**Matching a required density within crystals that contain oxygen**

Candidates are taken from 17 crystals that contain oxygen and calculated one by one with VASP 6.6.1 at the PBE level, until one has a density within 0.200 g/cm³ of 7.200 g/cm³. Each candidate is listed with its known mean atomic mass.

| candidate | mean atomic mass (u) |
|---|---|
| NbVO5 (P2/m) | 32 |
| Sc3GaO6 (Cm) | 30 |
| Li2IrOsO6 (R-3) | 49 |
| Pb2ClOF (Cmme) | 97 |
| Zn3AlInO6 (R3m) | 39 |
| LuSc2TiO6 (R32) | 41 |
| HfSi2GeO8 (Pmmm) | 36 |
| Y4ZrHfO10 (Amm2) | 49 |
| Al6WO12 (R-3) | 28 |
| Si2N2O (Cmc2_1) | 20 |
| Mg2ZnCdO4 (I4/mmm) | 36 |
| NiAgO2 (P6_3/mmc) | 50 |
| BaCaLuAsO6 (P4/nmm) | 52 |
| CaTa2PbO6 (I-42m) | 71 |
| Nd2SbO2 (I4/mmm) | 88 |
| Sr2ZrHfO6 (C2/m) | 54 |
| La2ScGaO6 (Fm-3m) | 49 |

For crystals that contain oxygen, earlier results indicate that the density is mostly higher where the mean atomic mass is higher. Candidates are selected accordingly.

The search starts with Nd2SbO2, which gives 6.812 g/cm³. Since the value is below the target, Pb2ClOF is chosen for its higher mean atomic mass (97 u). Result: 7.298 g/cm³. The crystal sought has been found, after two runs.